Among 10 crystals of space group P4/n, one with a volume per atom of 14.2 Å³ (tolerance 0.6 Å³) is wanted. Candidates are calculated singly with PBE+U in VASP 6.6.1.

The candidates and their known mean atomic masses are listed here.

```json
[
  {"candidate": "CaMn4O9", "mean atomic mass (u)": 28.84},
  {"candidate": "FeBF5", "mean atomic mass (u)": 23.09},
  {"candidate": "CrMoO5", "mean atomic mass (u)": 32.56},
  {"candidate": "Eu5Br8Cl2", "mean atomic mass (u)": 98.00},
  {"candidate": "CaV4O9", "mean atomic mass (u)": 27.70},
  {"candidate": "NiBF5", "mean atomic mass (u)": 23.50},
  {"candidate": "Cr4CdO9", "mean atomic mass (u)": 33.17},
  {"candidate": "CsNiF4", "mean atomic mass (u)": 44.60},
  {"candidate": "CrWO5", "mean atomic mass (u)": 45.12},
  {"candidate": "Gd4HfSb9", "mean atomic mass (u)": 135.95}
]
```

Earlier results for crystals of space group P4/n show that those with a higher mean atomic mass mostly have a larger volume per atom. This guides the choice of the next candidate. The first candidate is NiBF5, with a volume per atom of 11.5 Å³. That is too low, so a crystal with a higher mean atomic mass comes next: Cr4CdO9, with a mean atomic mass of 33.17 u. It gives 12.5 Å³. A straight line through the two latest results suggests a mean atomic mass of about 49.61 u. The next run is for CrWO5, at 45.12 u, and gives 13.0 Å³. Below the target, so the search turns to a higher mean atomic mass. Eu5Br8Cl2, at 98.00 u, yields 31.6 Å³. The search was aimed at 14.2 Å³ and is now closed without a result. Going by the results and the rule used to pick candidates, the mean atomic mass should lie between 45.12 u and 98.00 u. No untried candidate sits in that interval. The best approach came from CrWO5, with 13.0 Å³.